The question addressed here is which of 13 crystals of space group C2 reaches a band gap of 1.6 eV, with a tolerance of 0.2 eV. It is answered by calculating the band gap with GLLB-SC in GPAW 26.7.0, candidate by candidate. The calculations start from structures that had already been relaxed at the PBEsol level. For all candidates, the mean atomic mass is available in advance, as shown below.

```
candidate	mean atomic mass (u)
Zn2BeHgTe4	106.35
Ta2ZnO6	58.14
MgZnO2	30.42
HfTiO4	48.39
BiSbS3	85.38
Zn6Te4SeS	84.48
SiGe3O8	31.16
Si3Ge3N8	29.59
BiSbTe3	142.71
Si4GeSnO12	27.54
Ti3GeO8	28.69
BiSbSe3	113.53
SiGeO4	27.45
```

Previous results for crystals of space group C2 suggest that the band gap is mostly smaller when the mean atomic mass is higher, and the candidates are chosen accordingly.

1. BiSbTe3 is taken as the starting candidate, and its band gap is found to be 0.3 eV.
2. This lies below the target. With its lower mean atomic mass of 113.53 u, BiSbSe3 is calculated next and gives 1.0 eV.
3. A straight line through the last two results puts the target at a mean atomic mass of about 88.52 u. Among the remaining candidates, BiSbS3 comes nearest, with 85.38 u, and it gives 1.7 eV.

The deviation from the target is within the tolerance, which identifies this crystal as the one sought.